### Searching crystals of space group R-3m for a chosen effective electron mass

We have 9 crystals of space group R-3m. We want one with an effective electron mass of 0.212 mₑ, give or take 0.020 mₑ. Each candidate is calculated separately with PBEsol in SIESTA. The next table shows one known value per candidate. It is the minimum direct gap, taken from earlier calculations.

| candidate | minimum direct gap (eV) |
|---|---|
| KHF2 | 7.0 |
| Mg6ZnS7 | 2.3 |
| NaN3 | 4.2 |
| K4ZnAs2 | 0.9 |
| LiHF2 | 8.2 |
| CuBiO2 | 1.2 |
| NaHF2 | 7.1 |
| LiSbTe2 | 0.7 |
| SrCaO2 | 3.5 |

For crystals of space group R-3m, a larger minimum direct gap mostly goes with a larger effective electron mass. Earlier results show this. It helps us pick the next candidate.

1. First we calculate Mg6ZnS7. The result is 0.374 mₑ.
2. The result is above what we want. We turn to K4ZnAs2, which has a smaller minimum direct gap of 0.9 eV. Its calculation gives 0.223 mₑ.

This crystal fits. The search is over.